We have 10 crystals of space group R3 and want one with a band gap of 0.6 eV, give or take 0.1 eV. Each candidate gets its own PBE calculation in CP2K 2026.2. The atomic positions and cell shapes are relaxed beforehand with PBEsol.

The search can draw on the mean atomic mass, known for all candidates and listed below.

\begin{tabular}{lr}
\hline
candidate & mean atomic mass (u) \\
\hline
Li7NbO6 & 16.96 \\
Na2WGeSe6 & 77.63 \\
NaTiSnBiO6 & 49.45 \\
Al2GaInS6 & 43.09 \\
Na2HfMoO6 & 41.64 \\
LaFeBi2O6 & 70.87 \\
HfZn2PbO6 & 61.24 \\
Li7BiO6 & 25.25 \\
ScAl2InO6 & 30.97 \\
Al4NiPt3 & 93.98 \\
\hline
\end{tabular}

Earlier data on crystals of space group R3 suggest that the mean atomic mass and the band gap move apart: a higher mean atomic mass mostly comes with a smaller band gap. The choice of candidates follows this.

1. The search starts with ScAl2InO6. Its band gap is 3.5 eV.
2. To bring the value down, we try Na2WGeSe6, with a mean atomic mass of 77.63 u, which is higher. It returns 0.0 eV.
3. A linear estimate from the last two results points to a mean atomic mass near 69.63 u. The closest candidate left is LaFeBi2O6, at 70.87 u, which yields 1.3 eV.

The search rule and the data collected over three runs agree on where to look: a mean atomic mass between 70.87 u and 77.63 u. The list of untried candidates, however, holds nothing in that interval, and the search ends there. Of all the crystals tested, Na2WGeSe6 comes closest, with 0.0 eV.